**A target band gap among crystals that contain phosphorus**

Calculations with optB88-vdW in CP2K are made, candidate by candidate, to find which of 15 crystals that contain phosphorus reaches a band gap of 1.281 eV within 0.070 eV. The geometries used here were obtained from an earlier relaxation with r2SCAN. Known values of mean atomic mass for all candidates are given in the following table.

| candidate | mean atomic mass (u) |
|---|---|
| GaWP (C2) | 94.8 |
| SrPd2BiP (I4mm) | 108.1 |
| AlGa5As4P2 (Pmm2) | 61.4 |
| Ca2Cu6P5 (I4/mmm) | 47.4 |
| Ag3PS3 (R3c) | 64.4 |
| KNi2Sb2P2 (Immm) | 66.0 |
| Nb2AsP (Cc) | 72.9 |
| Cs2AgPCl6 (Fm-3m) | 61.7 |
| Ba3P2O8 (R-3m) | 46.3 |
| WP2 (C2/m) | 81.9 |
| MoP (Cmcm) | 63.5 |
| Al2GaAsP2 (P3m1) | 43.4 |
| Al5GaP6 (Cm) | 32.5 |
| AlGa4P5 (R3m) | 46.1 |
| Al3In2P5 (R3m) | 46.5 |

The choice is guided by earlier results for crystals that contain phosphorus, in which a higher mean atomic mass mostly came with a smaller band gap.

The first candidate is WP2, with a calculated band gap of 0.000 eV. As the last value lies below the target, MoP, with a lower mean atomic mass of 63.5 u, follows. It yields 0.000 eV. With the result too low, AlGa4P5 is calculated next, as its mean atomic mass of 46.1 u is lower. The value obtained is 1.657 eV. The last two results, joined by a straight line, point to a mean atomic mass of about 50.0 u. The candidate Ca2Cu6P5, with 47.4 u, lies closest and gives 0.000 eV. A lower mean atomic mass is sought because the last value is too low. The candidate Ba3P2O8 (46.3 u) is taken and gives 5.405 eV. A higher mean atomic mass is sought because the last value is too high. The candidate Al3In2P5 (46.5 u) is taken and gives 1.249 eV. This crystal is therefore the one sought, and the search ends after six runs.